# Screening crystals of space group P1 to match a target mean nearest-neighbour distance

Which of 9 crystals of space group P1 had a mean nearest-neighbour distance of 2.449 Å, within 0.010 Å? To find out, we calculated the mean nearest-neighbour distance of one candidate at a time, using PET-OMat-S in UPET. We already had the mean atomic mass of all candidates, as shown in the table below.

```
candidate      mean atomic mass (u)
Mg7Zn2CdSe4S6                 46.08
La2AuPt3SiSn3                144.42
Si3GeSnC                      47.93
Si4Ge6SnPb                    72.84
In4BiAsP2                    100.64
MgAg2HgAs2S6                  65.24
Sc2Nb2AgAu                    96.76
InAgTeS                       95.59
Mg2Zn2SeS3                    44.32
```

Among crystals of space group P1, a higher mean atomic mass had mostly gone together with a larger mean nearest-neighbour distance in earlier results. This pattern helped us decide which candidate to try.

As the first candidate we took La2AuPt3SiSn3. The result was 2.695 Å.

The last value was too high, so we looked for a lower mean atomic mass. With 100.64 u, In4BiAsP2 fit, and it gave 2.641 Å.

Too high. We moved to a crystal with a lower mean atomic mass and chose Si4Ge6SnPb, at 72.84 u. Its result was 2.455 Å.

This crystal met the target of 2.449 Å within the tolerance, so we stopped.